Let's find a crystal among 12 crystals of space group C2/c whose minimum direct gap is 4.65 eV, within 0.10 eV. We run VASP with r2SCAN on one candidate at a time.

From earlier calculations, we already know the mean nearest-neighbour distance of each candidate:

```
candidate,mean nearest-neighbour distance (Å)
CaPb2O5,2.1067
NaSbS2,2.5706
Li7VAs4,2.4825
ScTaO4,1.9441
Al2Ge2O7,1.7409
Ta2O5,1.8964
Li2TiO3,1.9830
VAg3O4,1.9152
LaNbSe4,2.5963
LiInSi2O6,1.7052
Sc3InN4,2.2321
YSc2N3,2.2703
```

For crystals of space group C2/c, earlier results suggest that a larger mean nearest-neighbour distance mostly goes with a smaller minimum direct gap. That tells us which candidate to try.

Starting with VAg3O4, the minimum direct gap is 1.45 eV. This is below the target. The next crystal is LiInSi2O6, whose mean nearest-neighbour distance of 1.7052 Å is smaller. It gives 4.70 eV. This is the crystal we were looking for, so the search ends here.